The question is at which strain along [010] under uniaxial stress the volume per atom of SiGeN2O (Cc) reaches 13.05 Å³, within 0.02 Å³. I answer it with MACE-MPA-0+D3(BJ) calculations in MACE. Only the following settings can be run: -2, -1, 0, +1 and +2 %.

A first calculation at 0 % yields 12.87 Å³. It is known that stretching a crystal usually gives it more volume. The value I have is too low, so I stepped to +1 % on the appropriate side and obtained 12.96 Å³. A linear estimate from the last two points puts the target near +2.0 %. I ran the closest setting, +2 %, and got 13.05 Å³. This value is acceptable, and I stopped the search.